**Data on ZrMo2O8 (C2/c): biaxial strain in the (010) plane and the resulting volume per atom**

The question is which biaxial strain in the (010) plane gives ZrMo2O8 (C2/c) a volume per atom of 13.33 Å³, within 0.03 Å³. It is answered by calculations with vdW-DF-cx, carried out in SIESTA 5.4.2. Calculations are available only at the following settings: -3, -1.5, 0, +1.5 and +3 %.

The first run, at -1.5 %, gives 12.88 Å³.

The next run uses +1.5 % and gives 13.17 Å³. This choice follows from the value so far being too low, since stretching a crystal usually gives it more volume.

A straight line through the last two runs reaches the target at about +3.2 %. The nearest available setting is +3 %, which gives 13.32 Å³.

This is within the tolerance, and the search ends after three runs.